**Data for AuCl (I4_1/amd): maximum zone-centre phonon frequency without LO shift against biaxial strain in the (001) plane**

The biaxial strain in the (001) plane at which the maximum zone-centre phonon frequency without LO shift of AuCl (I4_1/amd) comes to 330.0 cm⁻¹, within 0.5 cm⁻¹, is sought. Calculations were performed with PBEsol in VASP. No settings other than -1.5, 0, +1.5 and +3 % were considered in the calculations.

At 0 %, the first run yields 334.1 cm⁻¹. As the value is too high and a single run gives no direction, a further run at +1.5 % is required. It gives 337.4 cm⁻¹. The last two runs, joined by a straight line, place the target at about -1.9 %. At -1.5 %, the nearest setting available, 330.3 cm⁻¹ is obtained. The target 330.0 cm⁻¹ is thereby reached within the tolerance, and no further runs were made.